The task is to find which of 11 crystals of space group I-4 has a c-axis lattice thermal conductivity at 300 K of 2.4 W/(m K), within 0.3 W/(m K). We shall calculate the c-axis lattice thermal conductivity at 300 K with PBEsol in the unnamed plane-wave code, taking one candidate after another.

The mean atomic mass is already known for all the candidates. It is listed below.

```
candidate   mean atomic mass (u)
ZnCu2SiS4                  43.60
GaCuHg2Se4                106.29
In2CuAgTe4                113.93
Zr2SiGeO8                  34.26
HfTiGe2O8                  41.63
In2CdTe4                  121.78
Al2CuAgTe4                 91.97
ZnIn2Te4                  115.06
GaCuHg2S4                  82.84
ZnCu2GeSe4                 72.62
Zn2SiGeSb4                 89.81
```

Among crystals of space group I-4, a higher mean atomic mass has mostly gone with a lower c-axis lattice thermal conductivity at 300 K in earlier results, and this helps us decide what to try next.

Our first calculation is for ZnCu2SiS4, and it gives 8.6 W/(m K). That is too high, so we pick a crystal with a higher mean atomic mass: Al2CuAgTe4, whose mean atomic mass is 91.97 u. It gives 4.5 W/(m K). A linear estimate from the last two results suggests a mean atomic mass of about 116.74 u. Among those left, ZnIn2Te4 is nearest at 115.06 u. Its result is 2.6 W/(m K). That falls within the tolerance, so the search among the crystals is complete.